### Selecting one of the crystals of space group Pmmm by its Young's modulus

One at a time, candidates from 11 crystals of space group Pmmm are calculated with PET-OMat-S in UPET 0.3.1, until one shows a Young's modulus of 63.39 GPa within 9.00 GPa. Earlier calculations give the volume per atom of each candidate, as listed below.

| candidate | volume per atom (Å³) |
|---|---|
| Fe3Ni8Pt | 11.5 |
| CsSnIBrCl | 42.1 |
| Hf2TiTaSi4 | 16.5 |
| FePt2Re | 14.5 |
| Fe2CoPt | 12.7 |
| FeNiPdPt | 13.6 |
| Ti2TaNbB8 | 8.9 |
| Nb2GaRh | 16.2 |
| Fe3CoNi2 | 11.2 |
| Ca3Y3Sn2 | 29.9 |
| Mg2Cd2Te3Se | 26.6 |

Earlier results for crystals of space group Pmmm show that those with a larger volume per atom mostly have a lower Young's modulus. This guides the choice of the next candidate.

Starting with Nb2GaRh, the Young's modulus comes out at 181.01 GPa.

Since the value is too high, the search turns to a larger volume per atom, choosing Mg2Cd2Te3Se (26.6 Å³). It gives 67.83 GPa.

This is the crystal the search was looking for, found after two runs.